Searching crystals that contain platinum for a target volume per atom

The search covers 12 crystals that contain platinum. The goal is a volume per atom of 17.8 Å³ within 0.2 Å³, calculated for each candidate in turn with PBE+D3(BJ) in VASP 6.6.1.

The table below lists the mean atomic mass of every candidate, which is already known.

| candidate | structure | mean atomic mass (u) |
|---|---|---|
| Pt2TeSeS2 | Pm | 110.14 |
| Pt3TeSe5 | P3m1 | 123.08 |
| PtSnSe2S2 | P2/m | 89.31 |
| TaPt3Te2S6 | P-6m2 | 101.15 |
| TiPt2S6 | P-3m1 | 70.04 |
| PtAs2 | I4/mmm | 114.97 |
| VPtTe2Se2 | P2/m | 109.86 |
| CdPtF6 | R-3m | 52.68 |
| VPtSe2S2 | Pm | 78.01 |
| VPt3Te8 | P2/m | 138.08 |
| Pt2Te3 | R-3m | 154.59 |
| Pt4TeSe4S3 | Pm | 110.00 |

For crystals that contain platinum, previous calculations show that mean atomic mass and volume per atom mostly rise together. A higher mean atomic mass thus points to a larger volume per atom, and we choose accordingly.

For TaPt3Te2S6, the first candidate, you obtain 19.3 Å³. To bring the value down, you take PtSnSe2S2, with a lower mean atomic mass (89.31 u), and obtain 21.6 Å³. PtSnSe2S2 goes against the rule of thumb and takes the value further from the target. Clearly the mean atomic mass alone does not decide, and you carry on. Since the value exceeds the target, CdPtF6 comes next, with a lower mean atomic mass of 52.68 u. It gives 15.1 Å³. A straight line through the last two results puts the target at a mean atomic mass of about 67.90 u. Of the candidates left, TiPt2S6 comes nearest with 70.04 u, and it gives 17.9 Å³. That matches the target of 17.8 Å³, and the search ends after four runs.